The task is to find which of 13 crystals that contain barium has a band gap on the k-point mesh of 2.1 eV, within 0.1 eV. The band gap on the k-point mesh is calculated for one candidate at a time with PBE+U in VASP 6.6.1. A gap below 0.1 eV counts as zero. As a guide, the mean atomic mass of each candidate is tabulated below.

\begin{tabular}{lr}
\hline
candidate & mean atomic mass (u) \\
\hline
BaMn3O4 (R-3c) & 45.8 \\
Ba3NbV2O9 (P1) & 50.1 \\
Ba2Al3NiO8 (P2\_1) & 38.7 \\
Ba2Eu3Ge7 (P-62m) & 103.2 \\
BaLu2Ni2O7 (C2/m) & 59.7 \\
BaInCo4O7 (Cmc2\_1) & 46.1 \\
Ba2Cr2SiO7 (P2\_1) & 43.2 \\
BaFeF4 (Cmc2\_1) & 44.9 \\
BaV2Fe2O8 (P1) & 36.8 \\
Ba2NiSe3O9 (P-1) & 47.6 \\
BaCr3NiO8 (R-3m) & 36.9 \\
Ba3SrCo2O6 (Cc) & 59.5 \\
BaNa2Fe4F12 (Cm) & 33.4 \\
\hline
\end{tabular}

Earlier results for crystals that contain barium show that those with a higher mean atomic mass mostly have a smaller band gap on the k-point mesh. This trend guides the choice of candidates here.

The search began with Ba3NbV2O9. Its band gap on the k-point mesh came out as 0.5 eV. The result falls short of the target. The next candidate is therefore BaNa2Fe4F12, whose mean atomic mass is lower at 33.4 u. Its result was 3.5 eV. A linear estimate from the last two results placed the target at a mean atomic mass of about 41.2 u. The nearest candidate left was Ba2Cr2SiO7 (43.2 u), which gave 1.4 eV. Drawing a straight line through the previous two results pointed to a mean atomic mass of about 39.9 u. Among those left, Ba2Al3NiO8 (38.7 u) was closest. Its result was 2.1 eV. The result matches the target of 2.1 eV, so this is the crystal that was looked for. The search took four runs.